# Determination of the biaxial strain in the (0001) plane yielding a specified volume per atom for MoTeS (P3m1)

For MoTeS (P3m1), the biaxial strain in the (0001) plane that brings the volume per atom to 22.626 Å³ within 0.070 Å³ was sought through calculations with rVV10 in Quantum ESPRESSO. Results can be obtained at -2, -1, 0, +1 and +2 %, and at no other settings.

The first run, at 0 %, gave 22.292 Å³. Because stretching a crystal usually gives it more volume, a value that is too low indicates on which side the next setting should lie. Accordingly, +1 % was tried, with a result of 22.635 Å³. As this falls within the tolerance, no further settings were examined. Exactly 22.626 Å³ would be obtained at about +0.97 %, according to interpolation between the runs.